I want the biaxial strain in the (010) plane that brings the density of PdSe2 (Pa-3) to 7.303 g/cm³, within 0.010 g/cm³, and I find it through rev-vdW-DF2 calculations in VASP. The available settings are -1.5, 0, +1.5 and +3 %. I cannot run the calculation at any other value.

At +1.5 %, the first calculation yields 7.191 g/cm³. At this point the result was too low. It is known that stretching a crystal usually lowers its density, so the next run used -1.5 % and gave 7.306 g/cm³. The search is complete after two runs, as the result falls within the tolerance.